Among 11 films with (100) faces, one with an ionisation energy of 6.5 eV ± 0.1 eV is to be found. PBE0@PBE calculations in GPAW 26.7.0 are made for one candidate at a time. The calculations were done on structures that had previously been relaxed with PBEsol. For reference, band gap is listed below for all candidates, taken from calculations made earlier.

| candidate | crystal structure | film | band gap (eV) |
|---|---|---|---|
| Si2Ge3Sn(100) | I-4m2 | 8.1 Å, H-capped | 2.164 |
| Cs2S3(100) | Cmc2_1 | 7.6 Å | 3.561 |
| Li3Al2GaO6(100) | C2/m | 13.0 Å | 4.906 |
| Pb4TeSe2S(100) | C2/m | 7.1 Å | 1.395 |
| ZrHfO4(100) | Pmmn | 7.1 Å | 6.158 |
| ZnCl2(100) | Pna2_1 | 12.8 Å | 5.517 |
| K2S3(100) | Cmc2_1 | 10.7 Å | 3.244 |
| KLiZnS2(100) | I-4m2 | 7.8 Å | 4.475 |
| SrCaO4(100) | I422 | 7.3 Å | 4.648 |
| MgGeN2(100) | Pna2_1 | 13.7 Å | 3.424 |
| HfMoO5(100) | Pmn2_1 | 7.7 Å | 4.532 |

Previous calculations on films with (100) faces mostly show a higher ionisation energy for those with a larger band gap. The search was guided accordingly.

For K2S3(100), the first candidate, an ionisation energy of 5.8 eV is calculated.

The value lies below the target, and a candidate with a larger band gap is taken: KLiZnS2(100) (4.475 eV), which gives 6.6 eV.

The search is complete at this point. The crystal sought is this one, found after two runs.